At which pressure does the mean nearest-neighbour distance of BeSe (zinc blende) reach 2.1957 Å, within 0.0060 Å? Calculations with r2SCAN in VASP 6.6.1 are used to find out. Only the settings 0, 5, 10 and 20 GPa can be computed.

The first run, at 0 GPa, gives 2.2372 Å. The current result is too high, and pressure usually brings the atoms closer together. This points to 10 GPa as the next setting. The run there gives 2.1620 Å. The last two runs, joined by a straight line, meet the target near 5.5 GPa. Of the available settings, 5 GPa is closest. It gives 2.1959 Å. This meets the tolerance. The search is complete.